The task is to find the pressure at which SrIBr (P4/nmm) has a minimum direct gap of 3.437 eV, to within 0.009 eV. I use PBE+D3 in CP2K 2026.2 for the runs. Only the following settings can be used for a run: 0, 0.5, 1 and 1.5 GPa.

I start at 0 GPa, which gives 3.366 eV.

Run one was made at the extreme setting and fell short of the target. With the remaining settings all on one side, 0.5 GPa came next. Its result was 3.415 eV.

The last step went the right way but not far enough, so I run further on at 1.5 GPa. It gives 3.487 eV.

A linear estimate from the last two runs puts the target near 0.81 GPa, so I run at 1 GPa, the closest setting available. It gives 3.461 eV.

Neither 0.5 GPa nor 1 GPa is close enough, although the target of 3.437 eV lies between their results and no setting sits between them. The better of the two is 0.5 GPa at 3.415 eV. Drawing a straight line between the two results, I estimate about 0.74 GPa.